## Matching a target Young's modulus within a set of crystals of space group Imma

Out of 10 crystals of space group Imma, which one has a Young's modulus of 304.4 GPa, to within 10.0 GPa? I calculated the candidates one by one with PET-MAD-S 1.6 in UPET 0.3.1.

Earlier calculations give the volume per atom for every candidate, listed below.

```
candidate  volume per atom (Å³)
ZrSnS4                   23.961
ZrHfIn2N4                12.361
TiMoSe4                  21.176
PtMoS4                   19.531
HfSnTe2S2                27.558
HfSnS4                   23.453
TiSnS4                   21.834
Pb2SeS                   28.153
Zr2HfN4                  13.370
Hf2TaNbC4                11.712
```

Among crystals of space group Imma, the earlier results show a trend: a larger volume per atom mostly comes with a lower Young's modulus. This tells us where to look.

First up is HfSnS4, and its Young's modulus is 68.6 GPa.

Too low, so the next choice is ZrHfIn2N4, whose volume per atom is smaller at 12.361 Å³. The result is 305.8 GPa.

This crystal matches the target within tolerance, which ends the search.